Screening crystals that contain potassium for a target effective electron mass

The question addressed here is which of 10 crystals that contain potassium has an effective electron mass of 0.449 mₑ, within 0.010 mₑ. The effective electron mass is calculated with MS2 in GPAW 26.7.0, one candidate at a time.

Values of the band gap, known from earlier calculations, are tabulated below for all candidates.

```
candidate                 band gap (eV)
KMgF3 (cubic perovskite)          7.758
K2SiF6 (Fm-3m)                    8.089
KF (rock salt)                    6.619
KLaSe2 (R-3m)                     2.534
K2Te (antifluorite)               2.656
K3Sb (Fm-3m)                      1.293
KZnF3 (cubic perovskite)          3.913
KAuSe (Cmcm)                      2.100
KSrCO3F (P-6m2)                   4.561
KCdF3 (cubic perovskite)          3.293
```

For crystals that contain potassium, earlier results indicate that the effective electron mass is mostly larger where the band gap is larger. The choice of the next candidate follows this.

The first crystal calculated is K2Te, with the result 0.325 mₑ.

As the value falls short of the target, the next candidate is chosen with a larger band gap. This is KSrCO3F (4.561 eV), which yields 0.613 mₑ.

A straight line through the last two results puts the target at a band gap of about 3.476 eV. Of the remaining candidates, KCdF3 comes nearest (3.293 eV), and it gives 0.455 mₑ.

This crystal is therefore the one sought, and the search ends.